Screening crystals that contain manganese by longitudinal speed of sound

Among 9 crystals that contain manganese, we look for one with a longitudinal speed of sound of 3.893 km/s within 0.080 km/s. SevenNet-0 calculations in SevenNet 0.13.0 handle one candidate after the other.

Earlier calculations supply these values of the mean nearest-neighbour distance for the candidates:

```
candidate           mean nearest-neighbour distance (Å)
MnZn3 (Cu3Au type)                                 2.69
MnFe2Ni9 (P-3m1)                                   2.50
ZrNb2Mn8Al (P3m1)                                  2.51
MgMn2F6 (P-3m1)                                    2.19
MnZnCo2F8 (Pm)                                     2.07
MnFe2CoB2 (Cm)                                     2.09
Mn2NiIr (C2/m)                                     2.48
EuScMn4P4 (P2/m)                                   2.37
MnFe7Pt8 (Cmmm)                                    2.63
```

Earlier results for crystals that contain manganese show that those with a larger mean nearest-neighbour distance mostly have a lower longitudinal speed of sound. This guides the choice among the candidates.

The search begins with EuScMn4P4, which gives 5.299 km/s.

Too high, so we choose MnFe7Pt8, whose mean nearest-neighbour distance is larger at 2.63 Å. Its result is 3.843 km/s.

With this result inside the tolerance, the search is complete.